Which biaxial strain in the (100) plane gives Ga2Ru (Fddd) a strain normal to the plane of -1.3 %, within 0.1 %? Runs with r2SCAN in the unnamed plane-wave code settle it. Runs are possible only at the following settings: -2, -1, +1 and +2 %.

Starting at +1 % gives -0.6 %.

So far the result is too high. Because a crystal that is stretched in a plane usually gets thinner across it, the search moves to +2 %, which gives -1.3 %. Close enough to the target. Search finished after two runs.